We want to find the biaxial strain in the (0001) plane at which Hf2Ti3CN4 (R3m) has a density of 9.00 g/cm³, to within 0.02 g/cm³, using PBE calculations in VASP 6.6.1. Calculations are available only at the following settings: -3, -2, -1 and 0 %.

The search opens with a run at 0 %, which gives 8.90 g/cm³. With the result too low, we can rely on a simple physical fact: stretching a crystal usually lowers its density. The setting that this suggests next is -2 %, and it gives 9.13 g/cm³. Following a straight line through the previous two results leads to about -0.9 %, so the next run is at -1 %. It gives 9.01 g/cm³. That is close enough to the target of 9.00 g/cm³, and the search stops.